Calculations with HSE06@PBE in GPAW 26.7.0 are used to determine the biaxial strain in the (001) plane at which the minimum direct gap of CsAuBr3 (I4/mmm) comes to 1.042 eV, within a tolerance of 0.020 eV. It should be kept in mind that the geometries come from a prior relaxation with r2SCAN. The calculations, however, can only be carried out at -2.4, -1.6, -0.8 and 0 %, and at no other settings.

The search opens with a run at -0.8 %, and the result is 0.985 eV. So far the value is below the target. To learn which way to go, we make a second run at -2.4 %, and it returns 0.806 eV. Drawing a straight line through the two latest results, we expect the target near -0.29 %. We therefore run at 0 %, the closest setting available, and obtain 1.080 eV. Although the target of 1.042 eV lies between the results for -0.8 % and 0 %, which are neighbours among the available settings, neither result is within the tolerance, so no setting meets the requirement. The nearest is 0 %, giving 1.080 eV. Interpolating linearly between the two suggests that the target would be reached at roughly -0.32 %.